# Searching crystals of space group Pnma that contain boron for a wanted formation energy

Our candidates are 12 crystals of space group Pnma that contain boron. The goal is a formation energy of -0.331 eV/atom, within 0.030 eV/atom. Each calculation uses PBE in VASP 6.6.1 and covers one crystal.

From earlier calculations, each candidate has a known volume per atom. The table collects them.

```
candidate  volume per atom (Å³)
Cr2CoB2                    9.17
TaNiB2                     9.62
Nd2VB2                    20.26
Fe2NiB                     9.69
NdNiB2                    12.69
LaVB2                     15.68
VNiB2                      8.71
BaFe4B                    14.59
Dy2CrBC                   16.88
NbNiB2                     9.73
CoMoB                     10.24
Tm2CoB2                   16.13
```

Among crystals of space group Pnma that contain boron, a larger volume per atom mostly goes with a higher formation energy, according to earlier results. That helps us pick the next candidate. First candidate: Nd2VB2. Its formation energy is 0.211 eV/atom. That is too high. So next we pick a crystal with a smaller volume per atom: BaFe4B, at 14.59 Å³. It gives 0.232 eV/atom. For BaFe4B, the value went the wrong way. The rule of thumb did not hold here. The volume per atom is only part of the story, so we continue. We are above the target. So we look for a smaller volume per atom. VNiB2, at 8.71 Å³, gives -0.524 eV/atom. A linear estimate through the last two points gives a volume per atom of about 10.21 Å³. Among the remaining crystals, CoMoB is nearest (10.24 Å³). We get -0.450 eV/atom. A straight line through the last two results puts the target at a volume per atom of about 12.70 Å³. Of the crystals left, NdNiB2 comes nearest, at 12.69 Å³. It gives -0.320 eV/atom. The search is over after five runs: this crystal is the one we were looking for.